The question here is which of 14 sulfur vacancies has a defect formation energy of 3.252 eV, within 0.060 eV. The defect formation energy is calculated one candidate at a time with rev-vdW-DF2 in VASP 6.6.1.

The maximum shift of a host atom of each candidate is already known from earlier calculations and is listed in the table below.

```
candidate	crystal structure	defect	max. shift of a host atom (Å)
Mo4SeS7	P3m1	S vacancy (site 5 of 7), cell of 35 atoms	0.07
Pt2Se3S	P3m1	S vacancy, cell of 23 atoms	0.18
Ge2TeS	R3m	S vacancy, cell of 27 atoms	0.09
HfTiSe2S2	Pm	S vacancy (next to 1 Hf and 2 Ti), cell of 23 atoms	0.39
Mo4Se5S3	P3m1	S vacancy (site 3 of 3), cell of 35 atoms	0.10
TaCrS4	P-6m2	S vacancy (next to 3 Ta), cell of 23 atoms	0.10
Mo2SeS3	P-6m2	S vacancy (site 2 of 3), cell of 35 atoms	0.08
HfTiS4	P-3m1	S vacancy (next to 3 Hf), cell of 23 atoms	0.04
ZnIn2S4	R3m	S vacancy (next to 3 In and 1 Zn), cell of 27 atoms	1.47
Mo2Se3S	P3m1	S vacancy, cell of 23 atoms	0.05
PdPtSe2S2	P-1	S vacancy (next to 2 Pt and 1 S), cell of 23 atoms	0.54
TaMoS4	P-6m2	S vacancy (next to 3 Ta), cell of 23 atoms	0.32
PtSnSe2S2	Pm	S vacancy (next to 1 Pt and 2 Sn), cell of 23 atoms	0.74
NbMo3Se4S4	Pm	S vacancy (site 1 of 4), cell of 23 atoms	0.09
```

For sulfur vacancies, previous calculations suggest that a larger maximum shift of a host atom usually goes together with a smaller value of the defect formation energy. The search made use of this trend.

The S vacancy in PtSnSe2S2 is calculated first, with a result of 1.895 eV. The result lies below the target, so the S vacancy in HfTiS4 is tried next, as its maximum shift of a host atom is smaller (0.04 Å). It gives 3.957 eV. A straight line through the two latest results points to a maximum shift of a host atom near 0.28 Å. The remaining candidate closest to this is the S vacancy in TaMoS4 (0.32 Å). The calculation yields 3.056 eV. A linear estimate points to a maximum shift of a host atom of about 0.26 Å. Among the remaining crystals, the S vacancy in Pt2Se3S is closest (0.18 Å). For it, 1.963 eV is found. The result for the S vacancy in Pt2Se3S does not follow the rule of thumb and lies further from the target. This means that other things besides the maximum shift of a host atom play a part, and the search goes on. Since the result is below the target, a crystal with a smaller maximum shift of a host atom is chosen next. This is the S vacancy in Mo4SeS7, whose maximum shift of a host atom is 0.07 Å, and it gives 3.225 eV. This matches the target of 3.252 eV within the tolerance, so the search among the crystals ends here.